To find the shear strain between [0001] and [1-100] that gives NbN (WC type) a mean nearest-neighbour distance of 2.2101 Å within 0.0020 Å, I ran PBEsol calculations in VASP. The setup allows runs at 0, +0.75, +1.5 and +2.25 % and at no other settings.

Starting at 0 % gives 2.2152 Å. With the first run at the limit of the range giving a value that was too high, every remaining setting lies on one side of it. Next in line was +1.5 %, which gave 2.1992 Å. The last two runs give a linear estimate of about +0.48 %. The next run is at +0.75 %, the nearest setting, and gives 2.2071 Å. There is no setting that meets 2.2101 Å within the tolerance. The results for the neighbouring settings 0 % and +0.75 % lie on either side of it, and neither is close enough. +0.75 % is the closer one, at 2.2071 Å. Joining the two results with a straight line gives about +0.47 % for the target.

Here are the runs, in the order in which they were made:

| strain (%) | mean nearest-neighbour distance (Å) |
|---|---|
| 0 | 2.2152 |
| 1.5 | 2.1992 |
| 0.75 | 2.2071 |